Among 13 crystals that contain iron, a crystal is sought with a maximum zone-centre phonon frequency without LO shift of 257.25 cm⁻¹, within a tolerance of 20.00 cm⁻¹. The maximum zone-centre phonon frequency without LO shift of each candidate is calculated in turn with PBE, using VASP. The candidates, together with their volumes per atom from earlier calculations, are listed below.

| candidate | structure | volume per atom (Å³) |
|---|---|---|
| AlFe | CsCl type | 11.9 |
| TaFePb2O6 | Fm-3m | 13.2 |
| CaFe2AsP | I4mm | 15.5 |
| FeSn2 | P4/mmm | 20.7 |
| FeRu2Si | Heusler | 12.9 |
| FePd | NiAs type | 13.9 |
| FeGe2 | P4/mmm | 14.7 |
| InFeO3 | cubic perovskite | 10.9 |
| FeSi2 | P4/mmm | 12.5 |
| FePd | P4/mmm | 13.8 |
| YFeO3 | cubic perovskite | 10.8 |
| Zn2FePd | P4/mmm | 13.7 |
| FeAg3 | Cu3Au type | 16.8 |

Among crystals that contain iron, a larger volume per atom has in earlier results mostly gone together with a lower maximum zone-centre phonon frequency without LO shift. The search draws on this tendency.

FeSi2 is calculated first and gives 541.06 cm⁻¹. This result is too high, so a crystal with a larger volume per atom is taken next: CaFe2AsP, with a volume per atom of 15.5 Å³. It gives 400.73 cm⁻¹. To lower the result, the search moves to a larger volume per atom, selecting FeAg3 (16.8 Å³). The value obtained is 173.63 cm⁻¹. On the basis of the results obtained so far and the criterion that guided the search, the desired crystal would be expected to have a volume per atom between 15.5 Å³ and 16.8 Å³. None of the remaining candidates falls within this interval, and the search therefore ends without a match. The closest result was that of FeAg3, at 173.63 cm⁻¹.